Share of Na replaced by Ag as a means of setting the density of NaLiS (half-Heusler)

The aim here is to find the share of Na replaced by Ag for which NaLiS (half-Heusler) has a density of 1.71 g/cm³, within 0.10 g/cm³, using SevenNet-0 calculations in SevenNet. Runs are limited to 0, 25, 50, 75 and 100 %, and no intermediate settings are available.

Starting at 75 %, we obtain 3.70 g/cm³. This is too high, and a single run does not show which way to go, so a second run is made at 25 %. It gives 2.35 g/cm³.

Drawing a straight line through the two most recent points gives about 1 % for the target. The closest setting we can use is 0 %, and it yields 1.70 g/cm³. The result is within the tolerance of the target value, so no further runs are needed.